For GaAlAs2 (P3m1), the question is at which biaxial strain in the (0001) plane the strain normal to the plane reaches −0.8 %, within 0.1 %. Calculations with AM05 in VASP 6.6.1 answer it one run at a time. Only the following settings can be computed: -2, -1, +1 and +2 %.

A first calculation at +1 % yields −0.4 %. It is known that a crystal that is stretched in a plane usually gets thinner across it. Because the result obtained so far is too high, the next run uses +2 %, and it yields −0.8 %. This is close enough to the target of −0.8 %, so the search stops after two runs.